Task for Ge3Sn2 (Cm): tune the share of Ge replaced by Sb until the lattice parameter c hits 10.6745 Å, within 0.0070 Å. All runs use PET-OMat-S in UPET. The only settings we can calculate are 0, 5.56, 8.33 and 16.67 %.

Starting point 8.33 %. Result: 10.6878 Å. Above target, direction unknown. Second run at 5.56 %: 10.6539 Å. Between the neighbouring settings 5.56 % and 8.33 %, the result passes 10.6745 Å, but neither run lands within the tolerance. The closest setting is 8.33 % with 10.6878 Å. A linear estimate places the target at roughly 7.2 %.